We look for a crystal among 11 crystals that contain oxygen whose density is 4.40 g/cm³, to within 0.20 g/cm³. Each candidate is calculated in turn with SevenNet-l3i5, using SevenNet. The following table lists the candidates together with their known mean atomic mass.

```
candidate  structure  mean atomic mass (u)
Si2SnO6         C222                 30.10
HfTa3O8         Pmmm                 70.78
KScZr2O6      P4/mmm                 36.25
CaZr2PbO6       P4mm                 52.57
LuTa2InO8         P2                 64.97
ScAlCu2O4      P-3m1                 32.88
Zr2SiGeO8         P3                 34.26
TiMnCd2O6     P4/mmm                 42.36
Y4SiO8          C2/m                 39.36
La2MgMoO6        R-3                 49.41
TaInS2O2        Cmmm                 65.31
```

In earlier results for crystals that contain oxygen, crystals with a higher mean atomic mass were mostly found to have a higher density. This is taken into account when selecting the next candidate.

The search begins with LuTa2InO8. Its calculated density is 8.55 g/cm³.

The result lies above the target. We therefore move to a lower mean atomic mass and calculate KScZr2O6 (36.25 u), which yields 4.29 g/cm³.

The result for KScZr2O6, 4.29 g/cm³, meets the target, so the search ends here.